Calculations with HSE06 in VASP 6.6.1, one candidate at a time, should find which of 10 crystals that contain selenium has a band gap of 1.86 eV within 0.10 eV. The crystal structures come from an earlier relaxation with PBEsol.

We start from the mean atomic mass of each candidate, which the table gives:

| candidate | mean atomic mass (u) |
|---|---|
| Li2HgSiTeSe3 (Cc) | 75.9 |
| Mg2SeS (P4/mmm) | 39.9 |
| Na2Se (antifluorite) | 41.7 |
| Pb4SeS3 (I4/mmm) | 125.5 |
| K5NaSe3 (P-62m) | 50.6 |
| CdCuAgGeSe4 (I-4) | 84.0 |
| YbSe (rock salt) | 126.0 |
| LiSbSeO (R3m) | 55.9 |
| Li2TaNbSe6 (P4/m) | 76.2 |
| InMo3Se3 (P6_3/m) | 91.4 |

Earlier results for crystals that contain selenium show that those with a higher mean atomic mass mostly have a smaller band gap, and this guides the choice of the next candidate.

The first candidate, CdCuAgGeSe4, gives 0.80 eV.

The result lies below the target. We therefore turn to LiSbSeO, whose mean atomic mass of 55.9 u is lower, and obtain 1.98 eV.

This is too high, so the next candidate has a higher mean atomic mass: Li2HgSiTeSe3, with 75.9 u. It gives 1.88 eV.

This value meets the target of 1.86 eV, so the search has found its crystal.